# Tuning the volume per atom of NbCrAlC (P-6m2) through the biaxial strain in the (11-20) plane

The aim of this part of the work was to locate the biaxial strain in the (11-20) plane for which the volume per atom of NbCrAlC (P-6m2) equals 13.381 Å³ within a tolerance of 0.020 Å³. The calculations were carried out with optB88-vdW in CP2K 2026.2. Since runs are possible only at 0, +0.8, +1.6 and +2.4 %, the answer is restricted to these values.

The search started from 0 %, which gives a value of 13.078 Å³. It is known that stretching a crystal usually gives it more volume. As the current result was too low, this pointed to +1.6 % as the next setting, and the run there gave 13.372 Å³. This is close enough to the target of 13.381 Å³ to fall within the tolerance, which ended the search.